The question is which of 14 crystals that contain indium has a density of 8.723 g/cm³, within 0.200 g/cm³. The density is calculated with r2SCAN+rVV10 in the unnamed plane-wave code, one candidate at a time. Known mean atomic masses of the candidates:

| candidate | structure | mean atomic mass (u) |
|---|---|---|
| InB3N4 | Imm2 | 25.41 |
| In2AuSb3 | Imm2 | 131.98 |
| AlIn3N4 | R-3m | 53.43 |
| TaInPb2O6 | P4/mmm | 80.62 |
| In2SbP | P3m1 | 95.59 |
| GaInP2 | P3m1 | 61.62 |
| AlGa2In2P5 | I-4m2 | 55.09 |
| In2Ge2S5 | P-3m1 | 59.47 |
| HfIn2CdO6 | P-6m2 | 61.65 |
| In3Ni2Ag | Cmmm | 94.95 |
| In2Rh | P4/mmm | 110.85 |
| InGeSbS4 | R3m | 62.49 |
| Ba2InSbO6 | P4/mmm | 60.72 |
| Y2In8Co | P4/mmm | 105.03 |

For crystals that contain indium, earlier results link the mean atomic mass to the density. A higher mean atomic mass mostly means a higher density. Candidates are chosen accordingly.

InB3N4 is calculated first. It gives 3.807 g/cm³.

The last result is too low. A crystal with a higher mean atomic mass is next. This is In2SbP, with a mean atomic mass of 95.59 u. It gives 5.310 g/cm³.

Too low. The next pick is In2Rh, whose mean atomic mass is higher, at 110.85 u. It gives 8.824 g/cm³.

This is the crystal looked for. The search concludes.